Finding the biaxial strain in the (0001) plane at which VC (WC type) reaches the wanted volume per atom

At which biaxial strain in the (0001) plane does the volume per atom of VC (WC type) come to 9.31 Å³, within 0.03 Å³? We answer this with MACE-MPA-0 calculations in MACE. At present, runs can be done only at -2, -1, 0, +1 and +2 %.

The first run, at 0 %, gives 9.44 Å³. The value so far is too high. Since stretching a crystal usually gives it more volume, the next run used −2 %, which gave 9.18 Å³. The last two runs, joined by a straight line, point to about −1.0 %. The nearest setting available is −1 %, which gives 9.31 Å³. The result meets the target of 9.31 Å³ within tolerance, and the search is complete.